For Na2S (antifluorite), the question is which biaxial strain in the (001) plane brings the maximum zone-centre phonon frequency without LO shift to 194.2 cm⁻¹, within 0.4 cm⁻¹. Runs with PBE in VASP 6.6.1 settle it. We are restricted to the settings -0.5, 0, +0.5 and +1 %, since these are the only ones for which calculations can be run.

The search starts at 0 %, where the calculation gives 198.6 cm⁻¹. Too high, then. To learn which way the value moves, a second run is made at +0.5 %, yielding 196.6 cm⁻¹. By a linear estimate from the two latest runs the target lies at about +1.10 %, so the next run is made at +1 %, the nearest setting available. It gives 194.2 cm⁻¹. The result meets the target of 194.2 cm⁻¹ within the tolerance, which ends the search after three runs.